The question is which of 13 crystals of space group P3m1 has a mean nearest-neighbour distance of 2.21 Å, within 0.04 Å. I calculated candidates one at a time using r2SCAN in VASP.

This table gives the mean atomic mass of each candidate, known before the search.

| candidate | mean atomic mass (u) |
|---|---|
| NbVC | 52.0 |
| CoNi3SiGe | 56.0 |
| ZnPb2Te2Se | 135.7 |
| MgCdHgTe3 | 120.0 |
| SiGe2 | 57.8 |
| Zn3Pb3TeS5 | 92.1 |
| CdHg2Te2Se | 141.3 |
| TaSi4C5 | 35.3 |
| Zn4Se3S | 66.3 |
| TiNbVN3 | 39.0 |
| MgBeSe2 | 47.8 |
| HfNbAlC | 77.6 |
| GaInBN3 | 39.6 |

I chose the next candidate using a trend from earlier results for crystals of space group P3m1: where the mean atomic mass is higher, the mean nearest-neighbour distance is mostly larger as well.

I started with NbVC, which gives 2.09 Å.

That is too low, so next is a crystal with a higher mean atomic mass: Zn4Se3S, with 66.3 u. It gives 2.41 Å.

By a straight line through the two latest results, the target lies near a mean atomic mass of 57.4 u. So next is SiGe2, at 57.8 u: 2.40 Å.

That is too high, so next is a crystal with a lower mean atomic mass: CoNi3SiGe, with 56.0 u. It gives 2.32 Å.

After four runs, the search ends without a match. Going by the results so far and the rule I used to pick candidates, the crystal I am after should have a mean atomic mass between 52.0 u and 56.0 u, but none of the untried candidates falls in that range. The closest I got was CoNi3SiGe, at 2.32 Å.